The search asks which of 12 crystals that contain vanadium has a formation energy of -2.69 eV/atom, within 0.08 eV/atom. The formation energy is calculated with PBEsol in VASP 6.6.1, one candidate at a time. Earlier calculations supply the mean nearest-neighbour distance of the candidates, and the table below gathers these values.

```
candidate   structure  mean nearest-neighbour distance (Å)
HfVN2             P-6                                 2.03
VAlO4            Cmcm                                 1.74
VMoSiGe3           Cm                                 2.61
Ta3Nb3V2N8       P3m1                                 2.17
V2SnPbO6        Fm-3m                                 2.08
VCr3            Fm-3m                                 2.46
VBeN2        P6_3/mmc                                 1.94
ZrV2           I4/mmm                                 2.63
V2O5           I4/mmm                                 1.78
VWN2             Pmm2                                 2.11
VMoN2            Pmma                                 2.09
TiVSiGe          Pmm2                                 2.58
```

Earlier results for crystals that contain vanadium show that those with a larger mean nearest-neighbour distance mostly have a higher formation energy, and this guided the choice of candidates.

The first candidate is ZrV2, which gives 0.10 eV/atom. To bring the value down, the search turns to VAlO4, which has a smaller mean nearest-neighbour distance of 1.74 Å. Its result is -2.69 eV/atom. That result matches the target of -2.69 eV/atom, so this crystal is the one that was sought.